**Searching crystals of space group Cmmm for a wanted volume per atom**

The question is which of 14 crystals of space group Cmmm has a volume per atom of 15.893 Å³, within 0.300 Å³. The volume per atom is calculated for one candidate at a time with PET-OMAD-S in UPET. The candidates and their known mean atomic masses are:

\begin{tabular}{lr}
\hline
candidate & mean atomic mass (u) \\
\hline
Bi4TeSeO4 & 110.6 \\
W2MoS3O6 & 54.7 \\
NbAl & 59.9 \\
CaCuPt4 & 147.3 \\
MgZnF4 & 27.6 \\
Ta2NbW3 & 167.7 \\
V2O5 & 26.0 \\
Zr4CN3 & 52.4 \\
TaMo3C4 & 64.6 \\
HfSi2SnO8 & 40.1 \\
LaSn2 & 125.4 \\
Li7Ge2 & 21.5 \\
TiTa & 114.4 \\
MgPd3 & 85.9 \\
\hline
\end{tabular}

For crystals of space group Cmmm, those whose mean atomic mass is higher have mostly had a volume per atom that is larger as well, according to earlier results. That guides which candidate comes next.

1. First candidate: TaMo3C4, with a volume per atom of 10.369 Å³.
2. The value falls short, so I move to LaSn2, where the mean atomic mass is higher (125.4 u). It gives 27.490 Å³.
3. A linear estimate from the last two results gives a mean atomic mass of about 84.2 u. The closest remaining candidate is MgPd3 (85.9 u). Its result is 14.910 Å³.
4. That is too low, so the next candidate should have a higher mean atomic mass: Bi4TeSeO4, with 110.6 u. It gives 19.058 Å³.

Summary after four runs: the search found no crystal. With 15.893 Å³ as the target, the search rule and the results in hand place the wanted mean atomic mass between 85.9 u and 110.6 u, and no remaining candidate has a value there. The closest result was 14.910 Å³, for MgPd3.